The aim of this part was to find the biaxial strain in the (001) plane at which the strain normal to the plane of CoSi2 (fluorite) reached -2.88 %, within 0.40 %. To answer this, calculations were run with PBEsol in VASP 6.6.1. Because runs were possible at -3, -1.5, +1.5 and +3 % only, the search was restricted to this set of settings.

A first run was made at +1.5 %. It gave -1.69 %. At this point the value was too high. From physics, a crystal that is stretched in a plane usually gets thinner across it. Following this, +3 % was run next and gave -3.16 %. Since this lay within the tolerance, no further runs were needed, and two runs had been made in total.